Here's a search through 10 crystals of space group P3m1 for a minimum direct gap of 1.86 eV (tolerance 0.10 eV). Each minimum direct gap is a B3LYP calculation in PySCF, done one candidate at a time. For the geometries, I used structures that had already been relaxed with PBE, a different method.

The mean atomic mass is already known for every candidate:

```
candidate,mean atomic mass (u)
GaAlN2,31
AlGa2AsP2,51
Cd4SeS3,78
ScAlN2,25
HgSiAsN,79
Al2AsP,40
Zn3SeS2,57
AlInSbAs,85
Al3AsP2,36
In3AsP2,80
```

Among crystals of space group P3m1, the earlier data show mean atomic mass and minimum direct gap mostly moving in opposite directions: a higher mean atomic mass usually means a smaller minimum direct gap. The choice of candidates follows that.

GaAlN2 comes first, at 4.26 eV. Too high. Moving to a higher mean atomic mass, the next candidate is Cd4SeS3 (78 u), which gives 1.88 eV. It's within the tolerance, so this is the one. Total: two runs.